Locating a crystal with a chosen longitudinal speed of sound among crystals of the CsCl type

The question here is which of 13 crystals of the CsCl type has a longitudinal speed of sound of 6.438 km/s to within 0.200 km/s. We calculate the longitudinal speed of sound candidate by candidate with PBE, using Quantum ESPRESSO.

Each candidate's volume per atom is already available from earlier calculations, and we list these values here.

```
candidate  volume per atom (Å³)
GaRu                     13.906
TiRu                     14.617
NbMo                     16.793
TaW                      17.024
InNi                     15.636
AlIr                     13.724
MnRh                     13.945
YCu                      20.959
CaHg                     27.368
LiPb                     22.863
LaHg                     29.990
MoSb                     18.341
AlNi                     12.093
```

Earlier results for crystals of the CsCl type show that those with a larger volume per atom mostly have a lower longitudinal speed of sound, and we use this to guide the choice among them.

First in line is YCu. Its longitudinal speed of sound is 4.469 km/s.

Being below the target, this calls for a candidate with a smaller volume per atom. AlIr, at 13.724 Å³, gives 5.131 km/s.

To bring the result up, we pick a crystal with a smaller volume per atom, namely AlNi (12.093 Å³), and obtain 6.583 km/s.

The result falls within the tolerance, so this is the crystal the search was after.